# Pressure required for a target density of LiF (rock salt)

Target: a density of 2.96 g/cm³ for LiF (rock salt), within 0.01 g/cm³, set by pressure. Runs use r2SCAN in VASP 6.6.1. The accessible settings are limited to 0, 2.5, 5, 7.5 and 10 GPa.

Starting at 0 GPa gives 2.74 g/cm³. With the value too low and given that pressure raises the density, the next run uses 2.5 GPa. It gives 2.81 g/cm³. A straight line through the last two runs reaches the target at about 7.9 GPa. The nearest available setting, 7.5 GPa, gives 2.96 g/cm³. This meets the target within the tolerance, and no further runs are needed.